Search among 10 crystals of space group P4mm for a formation energy of -2.263 eV/atom within 0.080 eV/atom, calculating one candidate at a time with MACE-MPA-0 in MACE 0.3.16.

Mean nearest-neighbour distance for each candidate, from earlier calculations:

\begin{tabular}{lr}
\hline
candidate & mean nearest-neighbour distance (Å) \\
\hline
WMoSi3Ge & 2.6015 \\
Al3NiPtIr & 2.5632 \\
SnPbO3 & 2.1606 \\
CaNbNO2 & 2.0320 \\
Hf2Co3Pt3B2 & 2.1810 \\
NiPtSiGe & 2.4590 \\
TiCuPtMo9 & 2.7276 \\
CoPt2RuSi8 & 2.4134 \\
ZrSnO3 & 2.1310 \\
KTi2PC & 2.2981 \\
\hline
\end{tabular}

For crystals of space group P4mm, earlier results link a larger mean nearest-neighbour distance mostly to a higher formation energy, which guides the next choice.

The first candidate, WMoSi3Ge, gives -0.328 eV/atom. The result is too high, so SnPbO3 follows, its mean nearest-neighbour distance smaller at 2.1606 Å. Result -1.525 eV/atom. To bring the result down, CaNbNO2 was tried, having a smaller mean nearest-neighbour distance of 2.0320 Å. It gives -2.262 eV/atom. That meets the target. The search ends with this crystal after three runs.